In this example, the question is at which biaxial strain in the (001) plane the mean nearest-neighbour distance of GaIn3SbAs3 (Pmm2) reaches 2.6091 Å, within 0.0010 Å. To answer it, we run calculations with PET-OMat-S+D3(BJ) in UPET 0.3.1. In this tutorial, the only settings we can run are -1, 0, +1 and +2 %.

The first calculation, at 0 %, gives 2.6181 Å. So far the value is too high. Since stretching a crystal usually moves its atoms apart, the next setting should lie on the side this points to, so we try −1 %. It gives 2.6096 Å. This result is close enough to the target of 2.6091 Å, and the search stops here after two runs.